For WMoSe2S2 (P3m1), the density depends on biaxial strain in the (0001) plane. The aim is a value of 7.421 g/cm³, within 0.030 g/cm³. The calculations are done with GFN1-xTB in tblite 0.8.0. The settings at which a calculation may be performed are restricted to -2.4, -1.2, 0, +1.2 and +2.4 %.

The first run is at 0 %. It gives 7.585 g/cm³.

So far the result was too high. It is known that stretching a crystal usually lowers its density. That pointed to +2.4 % as the next setting. The run gave 7.286 g/cm³.

A straight line through the last two runs reaches the target at about +1.3 %. The nearest available setting is +1.2 %. It gives 7.432 g/cm³.

This meets the target. The setting is +1.2 %, and the value is 7.432 g/cm³.

The table shows each run in turn. The first row is the first run made.

```
strain (%)	density (g/cm³)
0	7.585
2.4	7.286
1.2	7.432
```